## Y2TeO2 (I4/mmm): finding the biaxial strain in the (001) plane that gives the wanted effective electron mass

For Y2TeO2 (I4/mmm), which biaxial strain in the (001) plane gives an effective electron mass of 1.845 mₑ? A result within 0.010 mₑ counts. We find out with PBE in CP2K 2026.2. The structures used here come from an earlier relaxation with PBEsol. The calculations can be done at -1, 0, +1 and +2 %. No other settings are available.

The first try is at 0 %, and it gives 1.945 mₑ.

We are above the target, but one run gives no direction. The second run, at −1 %, gives 1.992 mₑ.

A straight line through the last two runs reaches the target at about +2.1 %. The nearest available setting is +2 %. It gives 1.709 mₑ.

Using a straight line through the last two runs, we expect the target near +0.6 %. The closest setting is +1 %, and it gives 1.845 mₑ.

The search ends here, after four runs, since this result meets the target within the tolerance.